Among 10 crystals that contain tellurium, which one has a density of 3.78 g/cm³, within 0.20 g/cm³? Calculations with r2SCAN+D3(BJ) in VASP check one candidate at a time.

The candidates and their known mean atomic mass are listed here.

| candidate | structure | mean atomic mass (u) |
|---|---|---|
| Al2GeTe4 | R-3m | 91.00 |
| WTeSe | P6_3mc | 130.14 |
| ReWTe2Se2 | P3m1 | 130.53 |
| ScBiSb2Te6 | R3m | 126.31 |
| Al2TeSe | P-6m2 | 65.13 |
| BiSb3Te5Se | R3m | 129.12 |
| HfPt2TeS5 | Cm | 95.17 |
| K3NaTe2O6 | P-3 | 40.96 |
| BaCuTeF | P4/nmm | 86.87 |
| ZrSn3Te8 | Cm | 122.35 |

The rule for crystals that contain tellurium is simple. A higher mean atomic mass mostly comes with a higher density. So mean atomic mass guides the search. We begin with ScBiSb2Te6 and get 6.44 g/cm³. This is too high, so we need a lower mean atomic mass. BaCuTeF has 86.87 u. Its result is 6.40 g/cm³. The value is too high. A lower mean atomic mass should help, so we try K3NaTe2O6 (40.96 u). It gives 3.84 g/cm³. So this is the crystal we wanted. It meets 3.78 g/cm³.